# Picking one of the crystals that contain lead by its effective electron mass

We want to find, among 11 crystals that contain lead, one whose effective electron mass is 0.785 mₑ to within 0.030 mₑ. Each candidate is calculated in turn with PBE in the unnamed code. From previous calculations we already know the band gap of each candidate. These values are listed here.

```
candidate,structure,band gap (eV)
GaPb2SbO6,P4/mmm,0.502
HgPbS2,P3m1,0.615
Cs2RbPb3I9,P-3m1,1.478
Pb6TeSe5,P3m1,0.910
Zn3Cd2PbSe6,Cm,1.234
ZnPbSeS,R3m,1.151
WPbO4,I4_1/amd,3.780
GePbCl4,Pmn2_1,2.827
Li2Nb2PbO7,I4/mmm,1.584
SrPb2F6,I4/mmm,4.445
Ti2SnPb3O9,P4mm,1.169
```

Since earlier results for crystals that contain lead show that those with a larger band gap mostly have a larger effective electron mass, we let the band gap guide which candidate comes next.

The first candidate is Pb6TeSe5, and its effective electron mass comes out as 0.230 mₑ. Below target. A candidate with a larger band gap is taken: WPbO4, band gap = 3.780 eV, giving 0.917 mₑ. A straight line through the last two results puts the target at a band gap of about 3.229 eV. Of the remaining candidates, GePbCl4 comes nearest with 2.827 eV, and it gives 0.723 mₑ. The search is closed without a match. In the course of three runs, the computed results and the search rule together indicated that the crystal we want should have a band gap between 2.827 eV and 3.780 eV, yet none of the candidates still left to try has a band gap in that span. The closest we came was with GePbCl4, at 0.723 mₑ.